Tuning the density of YBi2ClO4 (P4/mmm) through the strain along [001] under uniaxial stress

I ask at which strain along [001] under uniaxial stress the density of YBi2ClO4 (P4/mmm) reaches 7.49 g/cm³, within 0.01 g/cm³, and answer this with PBEsol calculations in SIESTA. Calculations were feasible at 0, +0.75, +1.5 and +2.25 % and at no other setting.

At +0.75 %, the first calculation yields 7.57 g/cm³. At this point my result was too high. It is known that stretching a crystal usually lowers its density, so the next setting I chose was +2.25 %, and it yielded 7.49 g/cm³. This matches the target of 7.49 g/cm³ within the tolerance, so I stopped the search after two runs.